For HfAg5Sn2 (Pmm2), we vary the biaxial strain in the (100) plane and calculate the density with PET-OMat-S in UPET until it meets 9.785 g/cm³, within 0.020 g/cm³. We can run calculations only at -1, 0, +1 and +2 %.

A first run at 0 % returns 10.000 g/cm³. The current result is too high, and stretching a crystal usually lowers its density. The next run therefore uses +1 % and yields 9.895 g/cm³. A straight line through the two latest results meets the target near +2.0 %, so the next run uses +2 % and returns 9.795 g/cm³. That is within the tolerance, which ends the search after three runs.

The table below lists all runs described above in the order in which they were made.

```
strain (%)  density (g/cm³)
0                    10.000
1                     9.895
2                     9.795
```